**A search among crystals of space group P3m1 for a crystal with a given Young's modulus**

Among 10 crystals of space group P3m1, we seek one whose Young's modulus equals 65.5 GPa within 6.0 GPa. The Young's modulus is computed with PET-MAD-S 1.6 in UPET, for a single candidate per run. We begin from values obtained in earlier calculations. The volume per atom of each candidate is shown below.

```
candidate,volume per atom (Å³)
Sc3Al3Ga2N8,12.1
Zn5HgTe3S3,25.1
Ga2InB3N6,9.2
AgPdSnSb,22.2
Si6SnC9,10.6
Cd3Hg3Te4Se2,33.3
AlIn2AsP2,24.8
Ta2SiSnC4,13.7
Al4SbAs3,24.5
ZrSi3Ge2C2,15.0
```

Among crystals of space group P3m1, a larger volume per atom mostly goes with a lower Young's modulus, as earlier results show. We use this to choose which candidate to calculate.

For Ga2InB3N6, the first candidate, the Young's modulus is 176.1 GPa. The result is above the target. We therefore choose a candidate with a larger volume per atom, namely Al4SbAs3 (24.5 Å³), and obtain 89.6 GPa. Since we are above the target, we move to a larger volume per atom. AlIn2AsP2, at 24.8 Å³, gives 82.7 GPa. Too high. The next candidate should have a larger volume per atom, so we take Zn5HgTe3S3, whose volume per atom is 25.1 Å³. Result: 64.1 GPa. Hence this crystal is the one we set out to find, and the search ends.